At which strain along [0001] under uniaxial stress does the band gap of AlGa2InO6 (R3) come to 4.25 eV, within 0.01 eV? Calculations with mBJ in VASP are used to answer this. All structures were relaxed with PBE before these calculations. Calculations are available only at the following settings: -2, -1, 0, +1 and +2 %.

At 0 %, the first run yields 4.35 eV. The result exceeds the target. To establish the direction, a second run is made at −1 %. It gives 4.39 eV. From a straight line through the two latest runs, the target lies at about +2.5 %. The nearest setting available is +2 %. It gives 4.25 eV. The deviation from the target is within the tolerance. The search therefore ends.